### How the thickness of a film with (110) faces controls the electron affinity of CdSe (zinc blende)

The target is an electron affinity of 4.42 eV for CdSe (zinc blende), with a tolerance of 0.04 eV. The setting to be varied is the thickness of a film with (110) faces. All runs use HSE06@PBE in GPAW 26.7.0. Before these calculations, all structures were relaxed with PBEsol. The choice of setting is limited. A run can be made at 4.3, 8.6, 12.9 and 17.2 Å only.

A first calculation at 4.3 Å yields 3.56 eV. The value from the first run is too low. That run used the outermost setting, so nothing lies further in that direction. We therefore turn to 12.9 Å, and obtain 4.31 eV. The last step went the right way, but not far enough. The next run is at 17.2 Å, further on. It gives 4.44 eV. That value falls within the tolerance, and the search stops here.